**Searching among crystals that contain lithium for a crystal with a chosen band gap**

Among 13 crystals that contain lithium, one with a band gap of 1.6 eV within 0.2 eV is sought. The calculations use r2SCAN+D3(BJ) in the unnamed code, one candidate at a time. Each candidate's mean nearest-neighbour distance, taken from earlier calculations, appears in the following table.

```json
[
  {"candidate": "Li9Bi2Sb", "structure": "Immm", "mean nearest-neighbour distance (Å)": 2.82},
  {"candidate": "Li4TaNb2BiO12", "structure": "R3", "mean nearest-neighbour distance (Å)": 1.94},
  {"candidate": "Na7LiSe4", "structure": "P-43m", "mean nearest-neighbour distance (Å)": 2.85},
  {"candidate": "Na2Li2TaNb3O12", "structure": "R3", "mean nearest-neighbour distance (Å)": 1.95},
  {"candidate": "Sr3LiSbO6", "structure": "R-3c", "mean nearest-neighbour distance (Å)": 2.14},
  {"candidate": "LiIn2AgTe4", "structure": "I-4", "mean nearest-neighbour distance (Å)": 2.75},
  {"candidate": "LiInAuSn", "structure": "F-43m", "mean nearest-neighbour distance (Å)": 2.96},
  {"candidate": "LiGa2AgSe4", "structure": "I-4", "mean nearest-neighbour distance (Å)": 2.45},
  {"candidate": "Li2Mg", "structure": "Cmcm", "mean nearest-neighbour distance (Å)": 2.91},
  {"candidate": "LiNbO3", "structure": "R-3", "mean nearest-neighbour distance (Å)": 1.93},
  {"candidate": "LiZnP", "structure": "half-Heusler", "mean nearest-neighbour distance (Å)": 2.45},
  {"candidate": "Li2SnF6", "structure": "P-31m", "mean nearest-neighbour distance (Å)": 1.98},
  {"candidate": "LiH3Se3C", "structure": "Pna2_1", "mean nearest-neighbour distance (Å)": 1.60}
]
```

Guiding the choice is a rule from earlier results for crystals that contain lithium: as mean nearest-neighbour distance rises, band gap mostly falls. The search begins with LiIn2AgTe4, which gives 1.3 eV. Since the result is too low, LiZnP is chosen next for its smaller mean nearest-neighbour distance of 2.45 Å, and it gives 1.5 eV. This crystal is the one that was looked for, and the search ends here.